Tuning the band gap of Ba2SnO4 (I4/mmm) by biaxial strain in the (001) plane

At which biaxial strain in the (001) plane does the band gap of Ba2SnO4 (I4/mmm) reach 2.88 eV, within 0.01 eV? WC calculations in FLEUR are used to find out. Before these calculations, the structures were relaxed with r2SCAN. The accessible settings are limited to -1.6, -0.8, 0, +0.8 and +1.6 %.

At +1.6 %, the first calculation yields 2.62 eV. Since the first run, at the extreme setting, came out too low, the search can only move in one direction. 0 % comes next and gives 2.75 eV.

A straight line through the last two runs reaches the target at about −1.60 %. The nearest available setting is −1.6 %, which gives 2.88 eV. The tolerance is met, and the search concludes.

For reference, the full sequence of runs is tabulated below.

| strain (%) | band gap (eV) |
|---|---|
| 1.6 | 2.62 |
| 0 | 2.75 |
| −1.6 | 2.88 |